Matching a required formation energy among crystals that contain strontium

One at a time, candidates from 14 crystals that contain strontium are calculated with MACE-MPA-0 in MACE 0.3.16 until one shows a formation energy of −2.53 eV/atom, within 0.10 eV/atom.

The volume per atom of every candidate is known from previous calculations and is collected in the following table.

```json
[
  {"candidate": "Ba3SrHf2O8 (Amm2)", "volume per atom (Å³)": 16.80},
  {"candidate": "SrCaZr2O6 (Cmmm)", "volume per atom (Å³)": 14.06},
  {"candidate": "BaSrTi2O6 (R3m)", "volume per atom (Å³)": 12.93},
  {"candidate": "BaSrHf6O12 (R3m)", "volume per atom (Å³)": 13.48},
  {"candidate": "Sr2ZrNbS2O4 (I4/m)", "volume per atom (Å³)": 16.88},
  {"candidate": "Sr2HfSnO6 (P4/mmm)", "volume per atom (Å³)": 14.00},
  {"candidate": "Sr3MgPtO6 (R-3c)", "volume per atom (Å³)": 13.96},
  {"candidate": "Sr3CrN3 (P6_3/m)", "volume per atom (Å³)": 19.87},
  {"candidate": "Ba2SrHf3O9 (Pmm2)", "volume per atom (Å³)": 14.64},
  {"candidate": "SrCaBrCl3 (R3m)", "volume per atom (Å³)": 28.78},
  {"candidate": "SrLa3As3S (P-6m2)", "volume per atom (Å³)": 33.65},
  {"candidate": "SrFeSnBi (I4/mmm)", "volume per atom (Å³)": 27.00},
  {"candidate": "SrPCl (I4mm)", "volume per atom (Å³)": 29.23},
  {"candidate": "SrHfO3 (cubic perovskite)", "volume per atom (Å³)": 14.20}
]
```

Among crystals that contain strontium, a larger volume per atom has mostly gone together with a higher formation energy in earlier results, and the choice of candidates follows this trend. The calculation for the first candidate, SrCaZr2O6, yields −3.35 eV/atom. This is too low, so a crystal with a larger volume per atom comes next: Sr3CrN3, with a volume per atom of 19.87 Å³. It gives −0.88 eV/atom. A linear estimate from the last two results places the target near a volume per atom of 15.99 Å³. The closest remaining candidate is Ba3SrHf2O8, at 16.80 Å³, which yields −3.30 eV/atom. A straight line through the last two results puts the target at a volume per atom of about 17.78 Å³. Among the crystals left, Sr2ZrNbS2O4 comes nearest, with 16.88 Å³, and it gives −2.55 eV/atom. This crystal meets the target, and the search ends after four runs.